For Li2NbBiSe6 (R-3), which pressure gives a lattice parameter c of 18.6871 Å, within 0.0300 Å? I find out by running PBEsol calculations in GPAW. For this exercise, runs are possible at 0, 1.5, 3 and 6 GPa only.

I start at 0 GPa and get 19.2066 Å. The value so far is too high. Since pressure usually shortens the lattice parameters, I know which side to search on, and I try 3 GPa next. It gives 18.9540 Å. I fit a straight line to the last two runs and read off about 6.2 GPa. The run at 6 GPa, the nearest available setting, gives 18.6820 Å. That is within the tolerance, which ends the search.